**Crystals of space group I4/mmm: selection by density**

Objective: a density of 4.453 g/cm³ ± 0.200 g/cm³ among 9 crystals of space group I4/mmm. Method: PBE in the unnamed plane-wave code, one candidate per run. The known mean atomic mass of each candidate is listed below.

```
candidate  mean atomic mass (u)
I                           127
PbO3                         64
Bi2Se3                      131
Sr2MgTe3                     97
GaO4                         27
Ga2Ge                        71
CsIr2                       172
WSi4                         59
NbC2                         39
```

The choice of candidates follows a trend seen earlier for crystals of space group I4/mmm. Where the mean atomic mass is higher, the density is mostly higher as well.

Run 1: Ga2Ge, 6.123 g/cm³.

The value exceeds the target. Next is NbC2, which has a lower mean atomic mass (39 u). Result: 4.518 g/cm³.

That matches the target of 4.453 g/cm³, so this crystal is the one sought. The search is complete after two runs.